Screening crystals of space group P-6m2 for a target maximum zone-centre phonon frequency without LO shift

This section follows a search through 10 crystals of space group P-6m2 for a maximum zone-centre phonon frequency without LO shift of 554 cm⁻¹, with a tolerance of 10 cm⁻¹, where each candidate was calculated in turn with PET-OMat-S in UPET. For every candidate, the table below gives the mean atomic mass, which was known beforehand.

| candidate | mean atomic mass (u) |
|---|---|
| TiVC2 | 30.71 |
| BaLu2Zr | 144.62 |
| SrAlSn | 77.77 |
| Li6TeC | 22.66 |
| Mn2PbSb | 109.71 |
| Al6CoRh | 40.47 |
| Ni2AsI | 79.80 |
| Rb2HfCdS4 | 73.76 |
| Ca3SiTe | 55.18 |
| MgMn6Ga3As3 | 60.61 |

For crystals of space group P-6m2, previous results indicate that the maximum zone-centre phonon frequency without LO shift is mostly lower when the mean atomic mass is higher, and the search made use of this. The search begins with BaLu2Zr, which gives a maximum zone-centre phonon frequency without LO shift of 146 cm⁻¹. As the result falls short of the target, Al6CoRh, with a lower mean atomic mass of 40.47 u, is calculated next and gives 395 cm⁻¹. Since the result lies below the target, the next candidate has a lower mean atomic mass. It is Li6TeC, at 22.66 u, and it gives 559 cm⁻¹. This crystal meets the target within the tolerance and ends the search.